Target: a mean nearest-neighbour distance of 2.43 Å, within 0.04 Å. Candidates: 10 crystals of three elements. Method: revPBE in GPAW, one candidate per run. We already know the mean atomic mass of all candidates. The table shows it.

```json
[
  {"candidate": "ZrWC2", "structure": "P-6m2", "mean atomic mass (u)": 74.77},
  {"candidate": "Y2ZnHg", "structure": "Heusler", "mean atomic mass (u)": 110.95},
  {"candidate": "Mg4GeSn", "structure": "P4/mmm", "mean atomic mass (u)": 48.09},
  {"candidate": "FeAuSe2", "structure": "R3m", "mean atomic mass (u)": 102.69},
  {"candidate": "TiSiO4", "structure": "Cmmm", "mean atomic mass (u)": 23.32},
  {"candidate": "Al3InN4", "structure": "Cmmm", "mean atomic mass (u)": 31.47},
  {"candidate": "HfGeO4", "structure": "P-4m2", "mean atomic mass (u)": 52.52},
  {"candidate": "YGe2Pb2", "structure": "P-3m1", "mean atomic mass (u)": 129.71},
  {"candidate": "ScInN2", "structure": "P3m1", "mean atomic mass (u)": 46.95},
  {"candidate": "Al4As3P", "structure": "Pmm2", "mean atomic mass (u)": 45.46}
]
```

For crystals of three elements, mean atomic mass and mean nearest-neighbour distance mostly rise together in earlier results. A higher mean atomic mass therefore suggests a larger mean nearest-neighbour distance.

First, Mg4GeSn: the mean nearest-neighbour distance is 2.86 Å.

Since the value is too high, we try TiSiO4. Its mean atomic mass of 23.32 u is lower. The result is 1.85 Å.

A straight line through the last two results puts the target at a mean atomic mass of about 37.54 u. Of the remaining candidates, Al3InN4 comes nearest, at 31.47 u. It gives 2.09 Å.

A straight line gives about 43.02 u for the mean atomic mass. Among the remaining crystals, Al4As3P (45.46 u) is nearest. The result is 2.45 Å.

This is the crystal sought. In total, four runs were made.